The 11 films with (100) faces that contain arsenic are searched for a work function of 4.87 eV, within 0.03 eV, by calculating one candidate at a time with PBEsol in Quantum ESPRESSO 7.5. Earlier calculations give the following values of mean nearest-neighbour distance for the candidates:

| candidate | crystal structure | film | mean nearest-neighbour distance (Å) |
|---|---|---|---|
| SrAu2As2(100) | P4/nmm | 6.8 Å | 2.70 |
| SrNiCuAs2(100) | I-4m2 | 6.2 Å | 2.49 |
| MnCoAs(100) | P4/nmm | 3.6 Å | 2.40 |
| MnAs(100) | Pnma | 10.8 Å | 2.39 |
| CaPd2As2(100) | I4/mmm | 6.4 Å | 2.57 |
| Nb2SbAsP2(100) | – | 8 Å, Sb at the surface | 2.47 |
| LaNi2As2(100) | P4/nmm | 8.4 Å | 2.45 |
| ZrCuSiAs(100) | P4/nmm | 3.6 Å | 2.45 |
| CdCoAs(100) | P4/nmm | 6.0 Å | 2.46 |
| MnCuAs(100) | P4/nmm | 7.1 Å | 2.41 |
| Ta2AsP(100) | Imm2 | 8.4 Å | 2.48 |

In earlier results for films with (100) faces that contain arsenic, the work function is mostly smaller where the mean nearest-neighbour distance is larger. Candidates are chosen accordingly.

1. The first candidate is CaPd2As2(100), with a work function of 4.12 eV.
2. Since the value is too low, the search moves to a smaller mean nearest-neighbour distance: MnAs(100) (2.39 Å), giving 4.87 eV.

The result is within the tolerance, and this crystal is the one sought.